This search looks for the biaxial strain in the (0001) plane at which the mean nearest-neighbour distance of W5Ge3 (P6_3/mcm) comes to 2.5741 Å, within 0.0010 Å, using PET-MAD-S 1.6 in UPET. The available runs cover 0, +0.75, +1.5 and +2.25 % and no other settings.

Starting at 0 %, the calculation gives 2.5668 Å.
Because stretching a crystal usually moves its atoms apart, a result that is too low points to +0.75 % as the next setting. That run gives 2.5741 Å.
After two runs, the setting +0.75 % gives 2.5741 Å and so meets the target.